## Pressure required for a target maximum zone-centre phonon frequency without LO shift in Sr2TiSnO6 (P4/mmm)

To find at which pressure the maximum zone-centre phonon frequency without LO shift of Sr2TiSnO6 (P4/mmm) comes to 791.7 cm⁻¹, within 3.0 cm⁻¹, we ran calculations with PET-OMAD-S in UPET 0.3.1. Calculations can be run only at the following settings: 0, 3, 6 and 9 GPa.

Starting at 9 GPa, the calculation gives 858.4 cm⁻¹. The starting setting sat at the edge of what is available, and the value it produced is too high. That leaves only settings on one side. Running 6 GPa next gives 837.4 cm⁻¹.

A straight line through the last two runs reaches the target at about -0.5 GPa. The nearest available setting is 0 GPa, which gives 793.2 cm⁻¹. That result is close enough to 791.7 cm⁻¹, and the search stops.

The runs discussed so far are summarized below, in the sequence in which they were performed.

```
pressure (GPa)  max. phonon at Γ, no LO shift (cm⁻¹)
9                                              858.4
6                                              837.4
0                                              793.2
```